Target: longitudinal speed of sound of 2.962 km/s, within 0.100 km/s, among 12 crystals of the Cu3Au type. Method PET-OMat-S, program UPET, one candidate per run.

The mean atomic mass, already known, is listed for each candidate:

```
candidate	mean atomic mass (u)
LaGa3	87.02
CuPd3	95.70
Ni3Cu	59.91
LaTl3	188.01
MnAl3	33.97
AgAu3	174.69
TiNi3	55.99
AlPt3	153.06
TiPd3	91.78
FeNi3	57.98
TiPt3	158.28
Cu3Ge	65.82
```

For crystals of the Cu3Au type, a higher mean atomic mass has mostly been found together with a lower longitudinal speed of sound in earlier results. The next candidate was selected on this basis.

1. Starting with LaGa3, a longitudinal speed of sound of 3.898 km/s is obtained.
2. This is too high, so a crystal with a higher mean atomic mass is taken next: AlPt3, with 153.06 u. It gives 4.362 km/s.
3. Departure from the rule of thumb at AlPt3: the result moved away from the target. More than the mean atomic mass is involved. The search is continued. Since the result is too high, LaTl3 follows, its mean atomic mass being higher at 188.01 u. It gives 2.540 km/s.
4. The target corresponds, by a straight line through the two latest results, to a mean atomic mass of about 179.92 u. AgAu3 is closest at 174.69 u. It gives 2.998 km/s.

AgAu3 meets the target with 2.998 km/s, after four runs.